Question: which pressure brings the volume per atom of SiSn (wurtzite) to 25.5 Å³, within 0.1 Å³? Method: PET-MAD-S 1.6+D3(BJ) in UPET 0.3.1. Runs are available only at 0, 1, 2 and 4 GPa.

First run: 26.2 Å³ at 2 GPa.

A value that is too high calls for a change of setting. It is known that pressure lowers the volume per atom. This points to 4 GPa. With 4 GPa, the value is 25.5 Å³.

This is within the tolerance of the target. The search ends.